## Searching crystals of space group P3m1 for a chosen elastic constant C44

This search goes through 10 crystals of space group P3m1 to find an elastic constant C44 of 58.82 GPa, within 4.00 GPa. One candidate is calculated at a time, using PET-OMat-S in UPET 0.3.1.

The volume per atom of each candidate is known from earlier calculations:

```
candidate	volume per atom (Å³)
RuRe	14.408
Li18Si3Pb5	18.154
In3Ni2Au3Pd4	16.621
Cd6TeSeS4	28.337
Ga3In3Sb2P4	26.631
NiPdGe	14.070
CoCu2Ag	13.228
ZnCdHg2S4	25.025
Cr3Al2WC2	11.798
Ca2PH	24.686
```

In crystals of space group P3m1, as earlier results show, the elastic constant C44 mostly falls as the volume per atom rises: a larger volume per atom goes with a lower elastic constant C44. This guides the search.

First comes In3Ni2Au3Pd4, with an elastic constant C44 of 13.74 GPa. Since the value is too low, CoCu2Ag is chosen next for its smaller volume per atom, 13.228 Å³. It gives 37.17 GPa. The value lies below the target, so the next candidate needs a smaller volume per atom. Cr3Al2WC2, with 11.798 Å³, gives 110.60 GPa. No match was found. Judging by the results so far and the rule behind the search, the volume per atom of the wanted crystal should lie between 11.798 Å³ and 13.228 Å³. No candidate left to try has a volume per atom in that interval. The closest was CoCu2Ag, at 37.17 GPa.